Out of 15 crystals of space group I-42d, I looked for one with a band gap of 3.651 eV, within 0.200 eV. Each candidate was calculated in turn using HSE06@PBE in GPAW. Prior to the calculations reported here, each structure was relaxed with PBE. For each candidate, the known mean atomic mass is shown in the table below.

| candidate | mean atomic mass (u) |
|---|---|
| GeSn2N4 | 52.30 |
| HfSi2N4 | 41.53 |
| AgBO2 | 37.67 |
| ZrSe2 | 83.06 |
| SiO2 | 20.03 |
| SiS2 | 30.74 |
| InAgS2 | 71.70 |
| Ge2SnN4 | 45.71 |
| SnSe2 | 92.22 |
| KInSe2 | 77.97 |
| SiSe2 | 62.01 |
| MgHfN2 | 57.70 |
| AuBS2 | 67.97 |
| Mg2SiO4 | 20.10 |
| ZnCdSe2 | 83.93 |

Earlier results for crystals of space group I-42d show that those with a higher mean atomic mass mostly have a smaller band gap, and this was used to guide the choice of candidates. First, KInSe2 was calculated, and the result is 2.119 eV. The value is below the target, so the next candidate has a lower mean atomic mass. This is MgHfN2 (57.70 u), which gives 3.683 eV. This lies close enough to the target of 3.651 eV, so the search ended with this crystal after two runs.